## Finding the strain along [010] under uniaxial stress that gives SnSiO4 (P2) its target transverse strain

Goal: find the strain along [010] under uniaxial stress at which the transverse strain of SnSiO4 (P2) reaches 0.180 %, within 0.040 %. We run PBEsol calculations in VASP 6.6.1. The setup allows runs at -2, -1, +1 and +2 % and at no other settings.

First run at +1 %: -0.165 %. So far the value is too low, and a crystal that is stretched in one direction usually shrinks across it. This points to -1 % as the next setting. It gives 0.189 %. That is within the tolerance. The search takes two runs in total.